Find the biaxial strain in the (0001) plane that brings the mean nearest-neighbour distance of Al3Ga5Se8 (P3m1) to 2.4540 Å within 0.0020 Å. Calculations use PBE+D3(BJ) in the unnamed code. Restrict the search to -2, -1, 0, +1 and +2 %, since these are the only settings at which runs can be carried out.

The first run, at 0 %, gives 2.4631 Å. At present the value is too high. It is known that stretching a crystal usually moves its atoms apart, so the search moves to -2 %. This gives 2.4444 Å. A straight line through the last two runs reaches the target at about -1.0 %. The nearest available setting is -1 %, which gives 2.4536 Å. The result agrees with the target of 2.4540 Å within the tolerance, so no further runs are needed.

The runs described above are collected in the following table, in the order they were performed.

```
strain (%),mean nearest-neighbour distance (Å)
0,2.4631
-2,2.4444
-1,2.4536
```